Using LDA in CP2K, we looked for the thickness of a hydrogen-capped film with (001) faces at which the band gap of Ge (P4_32_12) equals 1.19 eV to within 0.03 eV. The geometries were taken from an earlier relaxation with PBEsol. Runs are only possible at the following settings: 5.3, 7, 8.8 and 10.5 Å.

Starting from 5.3 Å, the result is 1.89 eV. The first run used the setting at the very end of the range, and its result came out too high. That leaves only the settings on one side of it, so the next run used 8.8 Å, which gave 1.39 eV.

That moved in the right direction without reaching the target, so we continue to 10.5 Å and get 1.19 eV. This meets the tolerance, and the search is finished.